We look for a crystal among 8 crystals of space group Cc whose minimum direct gap is 2.47 eV, to within 0.08 eV. Candidates are calculated one by one with PBEsol in Quantum ESPRESSO 7.5. The formation energy of each candidate is known from earlier calculations and is listed below.

```
candidate  formation energy (eV/atom)
PtGeO3                         −0.815
LiAgCO3                        −1.341
TiSiN2O                        −1.793
Ga3AsP2                        −0.374
In3AsP2                        −0.202
Si5GeP8                         0.008
ZnSiAsP                        −0.238
Al3AsP2                        −0.528
```

In earlier results for crystals of space group Cc, the minimum direct gap was mostly smaller when the formation energy was higher. The next candidate is chosen with this in mind.

Starting with PtGeO3, we obtain 0.70 eV.

The value lies below the target. The next candidate, TiSiN2O, has a lower formation energy of −1.793 eV/atom and yields 2.52 eV.

The result for TiSiN2O is 2.52 eV, which meets the target of 2.47 eV after two runs.